An in-plane stress of 1.57 GPa, within 0.40 GPa, was sought for Sr2ZnN2 (I4/mmm) by varying the biaxial strain in the (100) plane. All runs were performed with LDA in SIESTA. Results can be obtained at -2, -1, +1 and +2 %, and at no other settings.

At −1 %, the first calculation yielded −1.94 GPa. Because more stretching needs more tensile stress, a value that is too low indicates on which side the next setting should lie. Accordingly, +2 % was tried, with a result of 3.62 GPa. By a linear estimate, the target is reached at about +0.9 %. The run at the nearest setting, +1 %, yielded 1.85 GPa. The value agrees with the target of 1.57 GPa within the tolerance, and the search was therefore stopped after three runs.